# A target effective hole mass among crystals that contain arsenic

Among 10 crystals that contain arsenic, we look for an effective hole mass of 0.240 mₑ with a tolerance of 0.040 mₑ. The effective hole mass of each candidate is calculated with AM05 in VASP 6.6.1, one at a time. The crystal structures were relaxed beforehand with a different method, r2SCAN. Earlier calculations give the band gap of each candidate, as listed below.

| candidate | band gap (eV) |
|---|---|
| AlInBAs3 (Cm) | 0.37 |
| BeAl2SiAs4 (I-42m) | 1.13 |
| SnAs2H5CI3 (Amm2) | 0.72 |
| B6AsN5 (Cm) | 0.41 |
| Al3AsP2 (P-4m2) | 1.28 |
| Ga5AsP3N (Imm2) | 0.51 |
| Rb2KAsF6 (Fm-3m) | 4.57 |
| Ag3AsO3 (R3c) | 1.77 |
| Al3In2As3P2 (R3m) | 0.87 |
| AlGa2As2P (P3m1) | 1.06 |

Earlier results for crystals that contain arsenic show that those with a larger band gap mostly have a larger effective hole mass. This rule guides the choice of the next candidate.

1. The first calculation is for Rb2KAsF6 and gives 1.960 mₑ.
2. The value exceeds the target, so a crystal with a smaller band gap comes next. For Al3In2As3P2, with 0.87 eV, the result is 0.219 mₑ.

This matches the target of 0.240 mₑ within the tolerance, so this crystal is the one we are looking for.